Which of 10 films with (110) faces reaches an electron affinity of 3.76 eV, within 0.08 eV? Candidates are calculated one after another with HSE06+D3(BJ) in VASP 6.6.1. The calculations used structures previously relaxed with PBEsol.

The candidates and their band gaps, from earlier calculations:

| candidate | crystal structure | film | band gap (eV) |
|---|---|---|---|
| GaCuSe2(110) | I-42d | 3.9 Å | 2.90 |
| Zn5S3O2(110) | – | 10 Å, O at the surface | 2.50 |
| AlSb(110) | zinc blende | 8.7 Å | 1.32 |
| SrTe(110) | rock salt | 14.0 Å | 2.26 |
| CuI(110) | zinc blende | 6.3 Å | 2.02 |
| SnC(110) | zinc blende | 5.3 Å, H-capped | 3.13 |
| LiAsSe2(110) | C2/m | 5.4 Å | 0.66 |
| CdGeAs2(110) | I-42d | 4.2 Å | 1.57 |
| LiCl(110) | rock salt | 10.7 Å | 6.39 |
| ZnS(110) | zinc blende | 3.8 Å | 3.99 |

In earlier results for films with (110) faces, the band gap and the electron affinity mostly move in opposite directions. A candidate with a larger band gap is therefore expected to have a smaller electron affinity.

LiAsSe2(110) is calculated first and gives 4.76 eV. The value is too high. SrTe(110), whose band gap is larger at 2.26 eV, gives 2.39 eV. A straight line through the last two results puts the target at a band gap of about 1.34 eV. Closest among those left is AlSb(110) (1.32 eV), which gives 3.98 eV. Estimating linearly, the target corresponds to a band gap of about 1.45 eV. CdGeAs2(110), at 1.57 eV, is run next and gives 4.16 eV. CdGeAs2(110) shifted the value the wrong way. Band gap does not account for everything here. To bring the value down, CuI(110) (band gap 2.02 eV, so larger) is tried: 3.73 eV. With this result inside the tolerance, this crystal is the answer. The search ends.